Consider 13 crystals of space group R-3m. Using PBEsol in the unnamed plane-wave code, we calculate the Young's modulus candidate by candidate until one reaches 130 GPa within 10 GPa. Earlier calculations give the mean nearest-neighbour distance of each candidate, as listed in the table below.

\begin{tabular}{lr}
\hline
candidate & mean nearest-neighbour distance (Å) \\
\hline
Sc2AsSe & 2.6834 \\
TiAlC2 & 2.1357 \\
VAlC2 & 2.0725 \\
Ta3Al4C6 & 2.0568 \\
Ta2Al3Ni & 2.5815 \\
Ni3Sn2P2 & 2.3417 \\
SiGe & 2.3723 \\
InAgSe2 & 2.7856 \\
Bi4Se3 & 2.9509 \\
Zr3Mo2 & 2.7377 \\
K4PbP2 & 3.0320 \\
AgAu3O2 & 2.0659 \\
Y3Sc4N7 & 2.3002 \\
\hline
\end{tabular}

For crystals of space group R-3m, earlier results indicate that mean nearest-neighbour distance and Young's modulus mostly run against each other. A larger mean nearest-neighbour distance tends to mean a smaller value of Young's modulus, and we let this steer the search.

Beginning with Ta3Al4C6, we find 366 GPa.

This is too high, so we turn to a crystal with a larger mean nearest-neighbour distance: Sc2AsSe, whose mean nearest-neighbour distance is 2.6834 Å. It gives 141 GPa.

Joining the last two results by a straight line, we expect the target near a mean nearest-neighbour distance of 2.7140 Å. The closest remaining candidate is Zr3Mo2, at 2.7377 Å, which yields 134 GPa.

We have therefore found the crystal we were looking for, after three runs in total.